Using PBE in the unnamed plane-wave code, we determine at which biaxial strain in the plane normal to [001] the volume per atom of Pd (fcc) comes to 15.53 Å³, within 0.01 Å³. The data set covers the settings -0.52, -0.37, 0, +1.86 and +4.55 % and no others.

At 0 %, the starting point, the result is 15.32 Å³.

Because stretching a crystal usually gives it more volume, a result that is too low tells us which side to search on. The next run uses +4.55 % and gives 15.53 Å³. This is close enough to 15.53 Å³ to stop, after two runs in total.